Pressure and the minimum optical phonon frequency of CO2 (Cmce)

Calculations with r2SCAN+rVV10 in VASP were used to find at which pressure the minimum optical phonon frequency of CO2 (Cmce) came to 82.1 cm⁻¹, within 0.9 cm⁻¹. No runs were possible at settings other than 0, 0.5, 1 and 2 GPa.

At 0.5 GPa, the first result was 77.4 cm⁻¹.

Since the result was too low and a single run did not show the direction, 1 GPa was tried next. The value there was 82.1 cm⁻¹. That value was close enough to 82.1 cm⁻¹, and the search stopped there, having taken two runs.